### The density of states near the Fermi level of crystals of space group P6/mmm: a screening for a specified value

Among 10 crystals of space group P6/mmm, a crystal with a density of states near the Fermi level of 0.56 states/eV per atom, within 0.02 states/eV per atom, is sought. Candidates are calculated one after another with PBEsol+SOC, using FLEUR. The underlying structures are those obtained from an earlier relaxation with PBEsol.

Values of mean atomic mass, already available for each candidate, are as follows.

```
candidate  mean atomic mass (u)
TiB2                       23.2
CaZn5                      61.2
HfB2                       66.7
ZrB2                       37.6
LaZn5                      77.6
LaHg2                     180.0
YZn5                       69.3
LaGa2                      92.8
LaCu2                      88.7
YSi2                       48.4
```

Among crystals of space group P6/mmm, earlier results indicate that a higher mean atomic mass mostly goes with a higher density of states near the Fermi level. The search uses this as a guide.

Beginning with TiB2, the calculation yields a density of states near the Fermi level of 0.13 states/eV per atom.

To bring the result up, a candidate with a higher mean atomic mass is needed. The next calculation is for LaGa2, with a mean atomic mass of 92.8 u, and gives 0.56 states/eV per atom.

This satisfies the tolerance, so the crystal is the one sought. The search required two runs in total.